### Adjusting biaxial strain in the (11-20) plane to reach a chosen in-plane stress in SiC (P3m1)

Calculations with PBEsol in VASP 6.6.1 were used to find the biaxial strain in the (11-20) plane that brought the in-plane stress of SiC (P3m1) to -10.99 GPa, within 1.00 GPa. Only the settings -2, -1, +1 and +2 % were available for runs.

The series began at +2 %, with a result of 10.40 GPa. So far the result was too high. It is known that more stretching needs more tensile stress. On that basis +1 % was chosen next. It gave 5.34 GPa. A straight line through the last two runs reached the target at about -2.2 %. The nearest available setting was -2 %, which gave -11.43 GPa. This result was close enough to the target of -10.99 GPa, within the tolerance, and the search was finished.